**Finding a crystal with a given maximum zone-centre phonon frequency without LO shift among crystals of space group Pmm2**

Goal: one of 14 crystals of space group Pmm2 with a maximum zone-centre phonon frequency without LO shift of 380 cm⁻¹, within 30 cm⁻¹. Candidates are calculated singly with PBE in VASP.

I list below the known mean nearest-neighbour distance of the candidates, as obtained in earlier calculations.

```
candidate   mean nearest-neighbour distance (Å)
Ca2TiSnO6                                2.0259
AlGaBiP                                  2.5222
SrCdPCl                                  2.6980
TaNb3Sb4                                 2.8045
YScIn2N4                                 2.3193
SnPbTe2                                  3.1482
AlGaBiN                                  2.1867
HfTiGe2O6                                1.9625
BaSrHfPbO6                               2.2394
AlGaBiAs                                 2.5927
LiTi2BiO6                                1.9181
AlGaSbN                                  2.1595
CdHgPCl                                  2.5380
CdHgTeSe                                 2.7560
```

Earlier results for crystals of space group Pmm2 show that those with a larger mean nearest-neighbour distance mostly have a smaller value of maximum zone-centre phonon frequency without LO shift. I use this to choose the next candidate.

First I calculate BaSrHfPbO6 and get 731 cm⁻¹. That is too high, so I take a crystal with a larger mean nearest-neighbour distance next: CdHgTeSe, whose mean nearest-neighbour distance is 2.7560 Å. It gives 157 cm⁻¹. A straight line through the last two results puts the target at a mean nearest-neighbour distance of about 2.5553 Å. Of the candidates left, CdHgPCl comes nearest, with 2.5380 Å, and it gives 362 cm⁻¹. With this crystal the search is complete after three runs.